This section asks which share of Pb replaced by Sn gives PbTe (rock salt) a volume per atom of 33.6 Å³, within 0.1 Å³. Each run is an r2SCAN calculation in the unnamed code. The choice is restricted to the settings 0, 25, 50, 75 and 100 %, since runs are possible at these values only.

The search begins at 75 %, with a result of 33.0 Å³. That falls short of the target, but with one point we cannot say which way to move. A run at 100 % gives 32.3 Å³. A linear estimate from the last two results puts the target near 54 %. We therefore run at 50 %, the closest available setting, and obtain 33.6 Å³. With the result inside the tolerance around the target of 33.6 Å³, the search is complete.